For GaAlN2 (P3m1), the volume per atom is to be brought to 10.50 Å³, within 0.02 Å³, by varying the biaxial strain in the (11-20) plane. Calculations with LDA in SIESTA 5.4.2 supply the values. Only the settings -1.5, -0.75, 0, +0.75 and +1.5 % can be computed.

Run one is made at 0 % and gives 10.71 Å³. It is established that stretching a crystal usually gives it more volume. With the value so far too high, the search continues at -1.5 %. The result is 10.50 Å³. This is within the tolerance, and the search ends.